### Choosing the pressure that gives TaNb2N3 (Immm) a target lattice parameter a

The task: find the pressure at which TaNb2N3 (Immm) has a lattice parameter a of 3.111 Å, give or take 0.001 Å. Each trial is an r2SCAN calculation run in VASP. The available settings are limited to 0, 2, 4 and 6 GPa.

Run one is at 4 GPa and yields 3.101 Å.

So far the result is too low. Here it helps that pressure usually shortens the lattice parameters. Following that, we move to 0 GPa, which gives 3.111 Å. This is within the tolerance, so the search ends here.